I want to find, among 15 crystals that contain indium, one with a mean nearest-neighbour distance of 2.23 Å within 0.03 Å. Each candidate is calculated separately with r2SCAN in VASP.

Known in advance is the mean atomic mass of each candidate, as follows.

| candidate | structure | mean atomic mass (u) |
|---|---|---|
| MgZn2GaInO6 | Pm | 40 |
| In3CuSb2Te2 | P-4m2 | 113 |
| In5CuSe8 | F-43m | 91 |
| In4GeBi2Te | I-42m | 135 |
| InBSb2 | R3m | 92 |
| Ga2InAu2 | P6_3/mmc | 130 |
| In2CuAuS4 | I-4 | 77 |
| K2InAuCl6 | Fm-3m | 60 |
| In2AsP | Pmc2_1 | 84 |
| GaIn4P5 | Imm2 | 68 |
| Y2Sc3InN6 | C2/m | 43 |
| In3Cu2Au2Sn | Pmm2 | 123 |
| Sc2AlIn3N6 | Pmmm | 45 |
| Sc2In2N3F3 | C2 | 42 |
| Al3InSb3N | R3m | 72 |

In earlier results for crystals that contain indium, the mean nearest-neighbour distance is mostly larger when the mean atomic mass is higher. This tells me which candidate to try. The first candidate is In2AsP. Its mean nearest-neighbour distance is 2.58 Å. Too high. I move to a lower mean atomic mass and choose MgZn2GaInO6 (40 u), which gives 1.97 Å. Linear estimate: a mean atomic mass of about 59 u. Among the remaining crystals K2InAuCl6 is closest, with 60 u, and I find 2.77 Å. The straight line through the last two results crosses the target at a mean atomic mass of about 46 u. I therefore calculate Sc2AlIn3N6 (45 u), which gives 2.23 Å. This crystal meets the requirement, and the search ends.